In this example, runs with PW91 in SIESTA are made at different settings of biaxial strain in the (001) plane until the density of Rb2HgF4 (I4/mmm) lies within 0.009 g/cm³ of 5.037 g/cm³. Runs can be carried out at -2.25, -1.5, -0.75 and 0 %, and at no other setting.

At -1.5 %, the starting point, the result is 5.061 g/cm³. Result so far: too high. Physical basis for the next step: stretching a crystal usually lowers its density. Next setting: 0 %, giving 4.972 g/cm³. From a linear estimate based on the last two runs, the target should be reached at roughly -1.10 %. The nearest available setting is -0.75 %, so the next run is made there. It gives 5.016 g/cm³. The search ends without a match. Between the neighbouring settings -1.5 % and -0.75 % the result passes the target of 5.037 g/cm³, yet both results lie outside the tolerance. -0.75 % comes closest, at 5.016 g/cm³. Linear interpolation puts the target at about -1.10 %.